# Finding the strain along [11-20] under uniaxial stress that sets the mean nearest-neighbour distance of Sr5Bi3 (P6_3/mcm)

We look for the strain along [11-20] under uniaxial stress that brings the mean nearest-neighbour distance of Sr5Bi3 (P6_3/mcm) to 3.4162 Å. A deviation of 0.0005 Å is allowed. The method is PET-OMat-S, in UPET. Runs are possible only at -0.75, 0, +0.75 and +1.5 %.

The first run is at +0.75 %. It gives 3.4152 Å.

The current value is too low. Physics tells us that stretching a crystal usually moves its atoms apart. This points to +1.5 %, which gives 3.4164 Å.

Result: +1.5 % gives 3.4164 Å. This is close enough to 3.4162 Å. In total, two runs were made.